The aim was to find the pressure at which the change in volume per atom of WP2 (C2/m) reached -2.283 %, within 0.100 %. Each run was a PBE calculation in CP2K. The calculations could be set up only at the following settings: 1.5, 3, 4.5 and 6 GPa.

A first run was made at 1.5 GPa, giving -0.785 %. Because the first run had already used an extreme setting and its value was too high, the search could only move in one direction. The next run used 3 GPa, which gave -1.541 %.

A straight line through the last two runs reached the target at about 4.5 GPa. The nearest available setting was 4.5 GPa, which gave -2.264 %. That value was close enough to -2.283 %, and the search stopped there, having taken three runs.